Finding the biaxial strain in the (0001) plane that gives Au4Ru (R-3m) a target density

The task is to find the biaxial strain in the (0001) plane at which Au4Ru (R-3m) has a density of 17.32 g/cm³, to within 0.02 g/cm³. The calculations use SevenNet-0 in SevenNet. We can only run the calculation at the following settings: -0.75, 0, +0.75 and +1.5 %.

Our first calculation is at +0.75 %. It gives 17.18 g/cm³. The value so far is too low. Since stretching a crystal usually lowers its density, the next run uses 0 %, which gives 17.27 g/cm³. Fitting a straight line through the last two results gives about -0.42 %. The next run is at -0.75 %, as close as we can get, and it gives 17.35 g/cm³. Here the search ends without a match. The results for -0.75 % and 0 % lie on either side of 17.32 g/cm³, and both are outside the tolerance. The better of the two is -0.75 %, at 17.35 g/cm³. Linear interpolation puts the target at about -0.47 %.